The question was at which biaxial strain in its plane the film height of ZrPtTe2Se2 (single layer) reaches 3.47 Å, to within 0.01 Å. I've tried to answer it with r2SCAN calculations in GPAW. We can run at -1.5, 0, +1.5 and +3 %, but not at anything in between or beyond those.

A first calculation at 0 % came out at 3.42 Å. Too low, then, though from one point there's no telling which way to go. I therefore did a second run at +1.5 %, which came out at 3.36 Å. Drawing a straight line through the last two results gives about -1.3 % for the target. The closest setting I could use was -1.5 %, and there the result was 3.47 Å. That falls within the tolerance, so no further runs were needed.